Search among crystals of three elements for a given minimum direct gap

Target: a minimum direct gap of 6.311 eV, within 0.200 eV, among 8 crystals of three elements. Each candidate is calculated separately with revPBE in ABINIT. Structures: relaxed with PBE+D3(BJ) prior to the calculations reported here.

Known mean atomic mass of the candidates:

| candidate | structure | mean atomic mass (u) |
|---|---|---|
| AlHO2 | Pnnm | 15.00 |
| AlHO2 | Pmn2_1 | 15.00 |
| BiSCl | Pnma | 92.16 |
| AlHO2 | Pmmn | 15.00 |
| AlHO2 | Pnma | 15.00 |
| AlHO2 | Cmc2_1 | 15.00 |
| BiSeCl | Pnma | 107.80 |
| WMoS4 | Pm | 68.01 |

The selection uses a trend seen in earlier results for crystals of three elements: a higher mean atomic mass mostly comes with a smaller minimum direct gap.

1. First, WMoS4 is calculated, giving 1.605 eV.
2. The value is below the target. The next candidate, AlHO2 (Pnnm), has a lower mean atomic mass (15.00 u) and gives 6.283 eV.

This crystal satisfies the tolerance for the target value 6.311 eV, which ends the search after two runs.